**Adjusting the biaxial strain in the (001) plane to obtain a target density for InP (zinc blende)**

Calculations with PBE in Quantum ESPRESSO were used to establish the biaxial strain in the (001) plane at which InP (zinc blende) attained a density of 4.610 g/cm³, with a tolerance of 0.006 g/cm³. The grid of settings comprised -1, 0, +1 and +2 % only.

The search began at +1 %, where the value was 4.523 g/cm³. The result was too low. It is known that stretching a crystal usually lowers its density. The search therefore moved to −1 %, and this run gave 4.609 g/cm³. This met the target: at −1 %, the value was 4.609 g/cm³, after two runs in total.